The search covers 10 crystals that contain antimony, with the goal of a maximum zone-centre phonon frequency without LO shift of 339.30 cm⁻¹ within 20.00 cm⁻¹. One candidate at a time is calculated with PET-MAD-S 1.6, run in UPET 0.3.1. The following table lists the candidates together with their known mean atomic mass.

```
candidate,mean atomic mass (u)
Al4SbAs3 (P-43m),56.8
SrSn2Sb2 (P-3m1),113.7
AlGa5InSb7 (R3m),95.9
GaSbAsP (Pm),74.3
Li2CuSb (Heusler),49.8
Ga3SbAsN (P3m1),70.0
GaIn2Sb3N6 (Cm),62.4
SrPtSb (P-6m2),134.8
B2SbP (P3m1),43.6
Al2GaSbP2 (P3m1),51.2
```

Earlier results for crystals that contain antimony show that those with a higher mean atomic mass mostly have a lower maximum zone-centre phonon frequency without LO shift. This trend guides the choice of the next candidate. The search starts with SrSn2Sb2. Its calculated maximum zone-centre phonon frequency without LO shift is 124.59 cm⁻¹. The value is below the target. The next candidate therefore has a lower mean atomic mass: GaSbAsP, at 74.3 u, gives 346.19 cm⁻¹. The result falls within the tolerance, so this crystal is the one sought, found after two runs.